The problem is to find the biaxial strain in the (001) plane at which the mean nearest-neighbour distance of CoNiSb6 (C2/m) reaches 2.5705 Å, within 0.0020 Å. Calculations with PET-OMat-S in UPET are used to answer it. The admissible settings for a run are -2, -1, 0, +1 and +2 %. No other values can be treated.

The first run, at 0 %, gives 2.5522 Å.

We know from physics that stretching a crystal usually moves its atoms apart. With the present value too low, the appropriate next setting is +2 %, and the calculation there gives 2.5717 Å.

This lies within the tolerance of the target, and the search ends here after two runs.

By interpolation between the runs, a value of precisely 2.5705 Å would be expected at about +1.88 %.